The question was at which pressure the mean nearest-neighbour distance of CaMgCuO3 (Imm2) would be 1.9594 Å, with a tolerance of 0.0020 Å. It was answered by runs with PBEsol in Quantum ESPRESSO 7.5. At no setting other than 0, 4, 8 and 12 GPa was a run possible.

A first calculation at 12 GPa yielded 1.9387 Å.

The result up to this point was too low. Because pressure usually brings the atoms closer together, the setting was changed to 4 GPa. This gave 1.9605 Å.

The target of 1.9594 Å was thereby met within the tolerance, and the search ended after two runs.